This section finds the pressure that gives K2SiF6 (Fm-3m) a change in volume per atom of −10.07 %, within 0.70 %. All runs used PET-OMAD-S as implemented in UPET 0.3.1. Only 3, 6, 9 and 12 GPa are available as settings for the runs.

We started at 6 GPa. This gives −16.36 %. Since the result is too low, we tried 3 GPa to see the trend. It gives −10.34 %. The target was −10.07 %, and this result is within the tolerance. The search ended after two runs.